Finding a given net spin moment per atom among crystals of space group Pm that contain platinum

The target is a net spin moment per atom of 0.752 μB, within 0.060 μB. The candidates are 9 crystals of space group Pm that contain platinum. They are calculated one after the other with PBEsol in VASP.

Below are the candidates with their density of states near the Fermi level, taken from earlier calculations.

| candidate | DOS within 0.2 eV of the Fermi level (states/eV per atom) |
|---|---|
| Co3Ni3Pt2 | 1.14 |
| VPt4Si3 | 0.60 |
| Fe3NiCuPt | 0.89 |
| Co2Pd5Pt | 1.08 |
| CoPd4PtSi3 | 0.47 |
| Fe2PtRhB4 | 0.57 |
| Al5CoCuPt2Ir | 0.33 |
| Al2Ni2Cu3Pt3 | 0.75 |
| MnFe3NiPt | 1.27 |

Earlier results for crystals of space group Pm that contain platinum show that a higher density of states near the Fermi level mostly goes with a larger net spin moment per atom. This guides the choice among these candidates.

First comes Al5CoCuPt2Ir. The calculated net spin moment per atom is 0.039 μB.

The result is below the target, so we pick a crystal with a higher density of states near the Fermi level. This is Al2Ni2Cu3Pt3, with 0.75 states/eV per atom. It yields 0.070 μB.

Below target. We move to a higher density of states near the Fermi level and calculate Co3Ni3Pt2, at 1.14 states/eV per atom. This gives 0.953 μB.

A straight line through the two latest results hits the target at a density of states near the Fermi level of roughly 1.05 states/eV per atom. The best match left is Co2Pd5Pt with 1.08 states/eV per atom. Its value is 0.722 μB.

This is within the tolerance. The search is complete.